Calculations with PBEsol in Quantum ESPRESSO were used to find the biaxial strain in the (001) plane that brought the minimum direct gap of SiS2 (I-42d) to 2.757 eV, within 0.010 eV. We could run the calculations at -4.5, -3, -1.5 and 0 %, and at no other settings.

First run at -3 %: 2.837 eV.
Too high. With only one point the direction was not known, so a second run followed at 0 %, giving 3.006 eV.
The last two results, joined by a straight line, put the target near -4.4 %. The next run was at -4.5 %, the closest available, and gave 2.763 eV.
This result was close enough to the target of 2.757 eV, within the tolerance, and the search was finished.